We want the biaxial strain in the (001) plane at which TiWO4 (Pmn2_1) has a volume per atom of 10.582 Å³, to within 0.020 Å³. The runs below use PBEsol in VASP. For this question, the choice is limited to -2, -1, 0, +1 and +2 %, since those are the only settings at which runs are possible.

The first run, at 0 %, gives 10.756 Å³.

The current value is too high, and stretching a crystal usually gives it more volume. This points to -2 % as the next setting. The run gives 10.577 Å³.

This is acceptably close to the target of 10.582 Å³, so the search is complete.

An interpolation between the runs places an exact 10.582 Å³ at about -1.94 %.